Using SevenNet 0.13.0 and SevenNet-0, the density of 14 crystals of space group F-43m that contain oxygen is calculated one candidate at a time until a value of 6.67 g/cm³ within 0.10 g/cm³ is found. The table below lists the known mean atomic mass of each candidate.

```
candidate     mean atomic mass (u)
BaSrZrHfO6                      59
RbLaTiNbO6                      46
Zr6SnPbO8F12                    44
MgIn4CdO8                       52
MnIn4FeO8                       50
ZnGa4CdO8                       42
BaSrDySbO6                      61
CsClO4                          39
ZnCuO2                          40
KSrLaTeO6                       49
HfSiO4                          45
CaZrTiPbO6                      48
ZnIn4HgO8                       61
CaSO4                           23
```

The choice is guided by earlier results for crystals of space group F-43m that contain oxygen, in which a higher mean atomic mass mostly came with a higher density.

A value of 6.09 g/cm³ is calculated for the first candidate, ZnGa4CdO8. A higher mean atomic mass is sought because the last value is too low. The candidate RbLaTiNbO6 (46 u) is taken and gives 5.88 g/cm³. Contrary to the rule of thumb, the value for RbLaTiNbO6 lies further from the target. The mean atomic mass is therefore not the only factor, and the search goes on. As the last value lies below the target, MnIn4FeO8, with a higher mean atomic mass of 50 u, follows. It yields 6.09 g/cm³. With the result too low, MgIn4CdO8 is calculated next, as its mean atomic mass of 52 u is higher. The value obtained is 6.16 g/cm³. As the last value lies below the target, BaSrZrHfO6, with a higher mean atomic mass of 59 u, follows. It yields 6.62 g/cm³. With 6.62 g/cm³, BaSrZrHfO6 meets the target of 6.67 g/cm³ after five runs.